We search 16 crystals of space group P6_3/mmc for a minimum direct gap of 1.81 eV. The tolerance is 0.10 eV. Candidates are calculated one after the other with LDA in CP2K 2026.2.

The formation energy of the candidates, from earlier calculations, is listed below.

```
candidate  formation energy (eV/atom)
MoTe2                           -0.21
ScAlO3                          -3.25
YN                              -2.02
ScN                             -2.25
GaCuS2                          -0.47
MoS2                            -1.11
GaCuO2                          -1.54
AlInS3                          -0.90
InTe                            -0.32
MoSe2                           -0.68
YAlO3                           -3.61
BN                              -1.57
Na3Sb                           -0.45
InS                             -0.63
ScInO3                          -2.80
GeO2                            -1.73
```

For crystals of space group P6_3/mmc, formation energy and minimum direct gap mostly move in opposite directions in earlier results. A higher formation energy therefore suggests a smaller minimum direct gap.

A first calculation, for Na3Sb, gives 0.47 eV.

Below the target, the search moves to a lower formation energy and takes BN (-1.57 eV/atom). This gives 3.44 eV.

A straight line gives about -0.96 eV/atom for the formation energy. Among the remaining crystals, AlInS3 (-0.90 eV/atom) is nearest. The result is 1.12 eV.

Linear estimate: a formation energy of about -1.10 eV/atom. Nearest remaining candidate: MoS2, at -1.11 eV/atom. Result: 1.78 eV.

This crystal matches the target of 1.81 eV. No further candidates are needed.